Selecting one of the silicon-doped crystals by its substitution energy

The question is which of the 8 silicon-doped crystals reaches a substitution energy of 2.7 eV within 0.2 eV. Each candidate gets its own calculation with r2SCAN+rVV10 in the unnamed code.

For each candidate, the change in volume per atom is already known from earlier calculations. The values follow.

| candidate | crystal structure | defect | change in volume (%) |
|---|---|---|---|
| AlGa3P4 | P-43m | Si-doped, cell of 32 atoms | -0.847 |
| CdS | zinc blende | Si-doped, cell of 32 atoms | 0.243 |
| GaInSbAs | Pmm2 | Si-doped, cell of 32 atoms | 0.201 |
| InS | Pnnm | Si-doped, cell of 32 atoms | 4.744 |
| Cu3PSe4 | Pmn2_1 | Si-doped, cell of 32 atoms | 0.113 |
| AlInB2P4 | Amm2 | Si-doped, cell of 32 atoms | -0.787 |
| Ga4CdO7 | C2/c | Si-doped, cell of 24 atoms | -0.267 |
| AlPO4 | I-4 | Si-doped, cell of 30 atoms | 0.830 |

In silicon-doped crystals, change in volume per atom and substitution energy mostly rise together, according to earlier results. So a larger change in volume per atom points to a higher substitution energy. This guides the choice.

1. First comes Si-doped Ga4CdO7, with a substitution energy of -1.3 eV.
2. That is too low. The next candidate has a larger change in volume per atom. It is Si-doped InS, at 4.744 %, and it gives 3.4 eV.
3. The value is too high. So the next pick is Si-doped CdS, whose change in volume per atom is smaller, at 0.243 %. It gives 2.8 eV.

This is the crystal that was sought. The search ends.